The task is to find the biaxial strain in the (001) plane that brings the volume per atom of BaSrZrSnO6 (F-43m) to 13.783 Å³, within 0.040 Å³, using rigid-ion Morse in LAMMPS 22 Jul 2025. Before guessing, remember that the setting can only be -2, -1, 0, +1 and +2 %, because those are the runs we are able to do.

Our first run is at 0 %, and it returns 14.162 Å³.

So far the result is too high. We know that stretching a crystal usually gives it more volume. That points us to -2 %, which comes out at 13.766 Å³.

Here the result is inside the tolerance, and the search is done after two runs.

To get exactly 13.783 Å³, interpolation between the runs suggests about -1.91 %.